Which of 11 crystals of three elements reaches a minimum direct gap of 2.53 eV, to within 0.20 eV? Candidates are calculated in turn with PBEsol+D3(BJ) in VASP. Before these calculations, the geometries were relaxed with r2SCAN. Known values of mean atomic mass for the candidates are as follows.

\begin{tabular}{lrr}
\hline
candidate & structure & mean atomic mass (u) \\
\hline
Ga7As6P & R3 & 69.18 \\
CaSb2O6 & P-31m & 42.18 \\
NaMgF3 & Pnma & 20.86 \\
CaZn3O4 & Amm2 & 37.53 \\
In5AsP4 & Imm2 & 77.29 \\
AgAuF4 & I4/mcm & 63.47 \\
BeSnAs2 & I-42d & 69.39 \\
AlCuO2 & P6\_3/mmc & 30.63 \\
MgAl2O4 & spinel & 20.32 \\
SnSiO4 & Cmmm & 35.13 \\
SrIn2Se4 & Cccm & 90.45 \\
\hline
\end{tabular}

Among crystals of three elements, a higher mean atomic mass mostly goes with a smaller minimum direct gap, according to earlier results. The search uses this trend to pick the next candidate.

For SnSiO4, the first candidate, the result is 2.15 eV. The value is too low, which points to a lower mean atomic mass. The next candidate, AlCuO2 at 30.63 u, gives 2.51 eV. This is the crystal sought, and the search ends.